**PtSnSe4 (single layer): film height against share of Se replaced by S**

We seek the share of Se replaced by S at which PtSnSe4 (single layer) has a film height of 2.92 Å, to within 0.01 Å. The film height is calculated with MACE-MPA-0 using MACE. Consider only 0, 25, 50, 75 and 100 %, since runs at any other setting are not possible here.

The first run, at 50 %, gives 2.89 Å. The value is below the target, and a single point gives no direction. We therefore try 75 %, which gives 2.82 Å. The last step went the wrong way. The next run is therefore at 0 %, on the other side, and gives 3.02 Å. The target lies between the results at 0 % and 50 %. The next run is therefore at 25 %, between them. It gives 2.92 Å. Since this agrees with the target 2.92 Å within the tolerance, the search stops here.